The question now is at which biaxial strain in the (110) plane the density of BAs (zinc blende) reaches 5.34 g/cm³, to within 0.02 g/cm³. I answer it with PBEsol calculations in GPAW 26.7.0. Keep in mind that the only settings I am able to compute are -1.2, 0, +1.2 and +2.4 %.

I begin at 0 %, which gives 5.23 g/cm³.

Since the value is too low and stretching a crystal usually lowers its density, I shift to −1.2 %. The result there is 5.34 g/cm³.

That is within the tolerance, so I stop here.